We looked for the biaxial strain in the (001) plane that brings the mean nearest-neighbour distance of Si5GeN8 (Pm) to 1.7477 Å (tolerance 0.0008 Å), calculating with PBEsol in VASP. We can carry out calculations at -1.6, -0.8, 0, +0.8 and +1.6 %, and at no other settings.

The first run, at 0 %, gives 1.7419 Å. At this stage the value is too low. Given that stretching a crystal usually moves its atoms apart, the next setting is +1.6 %, at 1.7482 Å. That falls within the tolerance, which ends the search after two runs.